Calculations with PBEsol in VASP were run for HfC (zinc blende) to find the thickness of a film with (110) faces giving an electron affinity of 3.061 eV, within 0.003 eV. Only the settings 3.5, 7.1, 10.6 and 14.1 Å were accessible to the calculations.

The first run, at 10.6 Å, gave 3.051 eV. The value was below the target. Since a single run gave no direction, we tried 14.1 Å next, which gave 3.019 eV.

Since the last step had moved away from the target, the next run was at 7.1 Å, on the opposite side. The result was 3.059 eV. This was within the tolerance, and the search ended there.

The table below lists all runs described above, in the order in which they were made.

| thickness (Å) | electron affinity (eV) |
|---|---|
| 10.6 | 3.051 |
| 14.1 | 3.019 |
| 7.1 | 3.059 |